**Setting the mean nearest-neighbour distance of VNi3 (I4/mmm) by pressure**

For VNi3 (I4/mmm), the pressure is varied until the mean nearest-neighbour distance lies within 0.0030 Å of 2.4945 Å. The mean nearest-neighbour distance at each setting is calculated with MACE-MPA-0 in MACE. Runs are available only at 0, 4, 8 and 16 GPa.

A first calculation at 0 GPa yields 2.5102 Å.

Because pressure usually brings the atoms closer together, a value that is too high calls for a move toward 4 GPa. That run gives 2.4952 Å. This is within the tolerance, and the search ends.